# Tuning the density of ThNi2P2 (P4/nmm) by biaxial strain in the (100) plane

The aim is to find the biaxial strain in the (100) plane that brings the density of ThNi2P2 (P4/nmm) to 8.937 g/cm³, within 0.010 g/cm³. Each run is an r2SCAN calculation in the unnamed code. For reference, the available settings are 0, +0.75, +1.5 and +2.25 %, and no others.

At 0 %, the first calculation yields 9.044 g/cm³. The value so far is too high. Since stretching a crystal usually lowers its density, the next run moves to +0.75 %, which gives 8.978 g/cm³. The last two points define a straight line that meets the target at about +1.22 %. At +1.5 %, the closest available setting, the value is 8.911 g/cm³. Neither +0.75 % nor +1.5 % gives a result within the tolerance, although the target of 8.937 g/cm³ lies between them and they are neighbours. The closer of the two is +1.5 %, at 8.911 g/cm³. Linear interpolation puts the target at about +1.21 %.